Screening crystals of space group R-3m by their elastic constant C13

This section shows how to search a set of 9 crystals of space group R-3m for an elastic constant C13 of 28.5 GPa, within 4.0 GPa. The elastic constant C13 of each candidate is calculated in turn with PBEsol in the unnamed code.

Earlier calculations have already given the volume per atom of every candidate. These values are collected in the following table.

```
candidate   volume per atom (Å³)
Sc2GaIn2N5                11.348
HfNiSi4                   15.219
Na4HgAs2                  27.912
HfNbB2                    12.774
CsLuS2                    26.721
ZrMoSi2                   16.954
Y4CdAgHg2                 24.288
Mg2Ni3N                   11.386
ZrTaSi2                   17.735
```

Among crystals of space group R-3m, a larger volume per atom has mostly gone together with a lower elastic constant C13 in earlier results. This helps us decide which candidate to try next.

A first calculation is made for ZrMoSi2. The result is 136.1 GPa. Because this is too high, the next run is for Na4HgAs2, a crystal with a larger volume per atom (27.912 Å³). It yields 9.3 GPa. The last two results define a straight line, which reaches the target at a volume per atom of approximately 26.253 Å³. The remaining candidate nearest to this is CsLuS2, with 26.721 Å³, and it gives 26.6 GPa. This completes the search: CsLuS2 reaches 26.6 GPa, which meets the target. It took three runs in all.